Target: a volume per atom of 13.4 Å³ for NiPtSiGe (Pm), within 0.1 Å³. The pressure is varied. Runs use PBE in Quantum ESPRESSO. Runs are available only at 0, 5, 10 and 15 GPa.

At 0 GPa, the first run gives 14.6 Å³. Current value: too high. It is known that pressure lowers the volume per atom. That points to 10 GPa, which gives 13.8 Å³. A linear estimate from the last two runs puts the target at about 15.0 GPa. The next run is at 15 GPa, the nearest setting. Result: 13.4 Å³. This is within the tolerance. The search ends.